## Search over thickness of a film with (111) faces for a wanted electron affinity of Ca2Si (antifluorite)

The electron affinity of Ca2Si (antifluorite) is to reach 2.068 eV within 0.010 eV. The thickness of a film with (111) faces needed is found by calculations with PBEsol in CP2K. Only the settings 4.1, 8.3, 12.4 and 16.6 Å are available for runs.

Starting at 4.1 Å, the result is 1.908 eV.

Since the first run, at an extreme setting, fell short, the remaining candidates all lie on one side. 12.4 Å gives 2.074 eV.

The search is complete after two runs, as this result lies within tolerance.